The volume per atom of WMo2 (CdI2 type) is to be brought to 15.653 Å³, within 0.010 Å³, by choosing the strain along [0001] under uniaxial stress. Calculations use PBEsol in VASP. Only the settings -1.5, 0, +1.5 and +3 % are available for calculation.

The search starts at -1.5 %, which gives 15.377 Å³. The last result was too low. The relevant physical fact is that stretching a crystal usually gives it more volume. Accordingly, +1.5 % was chosen next. This run gave 15.554 Å³.

A straight line through the last two runs reaches the target at about +3.2 %. The nearest available setting is +3 %, which gives 15.646 Å³. The target is met within the tolerance. The search ends with this run.